# Screening crystals of space group I4_1md for a target elastic constant C44

Among 8 crystals of space group I4_1md, one with an elastic constant C44 of 98.8 GPa within 6.0 GPa is sought. r2SCAN calculations in the unnamed code, one candidate at a time.

Below are the volumes per atom of all candidates, as calculated earlier.

```
candidate  volume per atom (Å³)
TiWN                      11.89
TiMoC                     12.90
LaAlGe                    23.57
LaIrGe                    22.71
TaN                       10.77
NbN                       10.87
WMoC                      12.30
HfGeO4                    10.99
```

For crystals of space group I4_1md, earlier results link a larger volume per atom mostly to a lower elastic constant C44. The choice of candidates follows this. Starting with TiWN: elastic constant C44 122.5 GPa. The result is too high, which points to a larger volume per atom. The next candidate is therefore WMoC, with a volume per atom of 12.30 Å³, and it gives 162.1 GPa. The result for WMoC runs against the rule of thumb, showing that more than volume per atom matters. The search continues. As the result exceeds the target, the next candidate should have a larger volume per atom. TiMoC, with 12.90 Å³, gives 97.6 GPa. This crystal is the one looked for, and the search ends here.